**Finding a crystal with a target effective electron mass among crystals that contain rubidium**

The aim is to find, among 9 crystals that contain rubidium, one with an effective electron mass of 0.83 mₑ to within 0.03 mₑ. I compute the effective electron mass for one candidate at a time using r2SCAN in VASP 6.6.1.

The table gives the band gap of every candidate, as obtained in earlier calculations.

```
candidate,band gap (eV)
Rb6Br5Cl (C2/m),4.91
RbAuI3 (C2/m),0.84
RbCdBr3 (cubic perovskite),1.45
RbAlC2O6 (R-3),5.34
RbGeI3 (R3m),1.03
RbCdCO3F (P-6m2),2.38
RbSnBr3 (cubic perovskite),0.62
CsRbLiInCl6 (R3m),3.99
RbAgO (I4/mmm),1.83
```

Since earlier results for crystals that contain rubidium mostly pair a larger band gap with a larger effective electron mass, I use the band gap to pick which candidate to try. The first candidate is RbCdBr3, for which I obtain 0.19 mₑ. The value lies below the target, so I select CsRbLiInCl6, with a larger band gap of 3.99 eV. I find 0.82 mₑ. I therefore take this crystal as the one I was looking for, since its result meets the target within the tolerance. In total I made two runs.